For YAlO3 (cubic perovskite), the pressure is sought at which the band gap comes to 3.454 eV (within 0.005 eV). Calculations with rSCAN in Quantum ESPRESSO 7.5 were used for this. Geometries were taken from a previous relaxation with PBE. Only a fixed set of settings can be used for the runs, namely 0, 5, 10 and 15 GPa.

The first run, at 0 GPa, gives 3.386 eV. A result that is too low at the edge of the range leaves only one direction open. Accordingly, 5 GPa was chosen next, giving 3.422 eV. A linear estimate from the last two runs puts the target at about 9.4 GPa. The closest setting available, 10 GPa, was used and gives 3.453 eV. The target of 3.454 eV is thus met within tolerance, and the search stops here.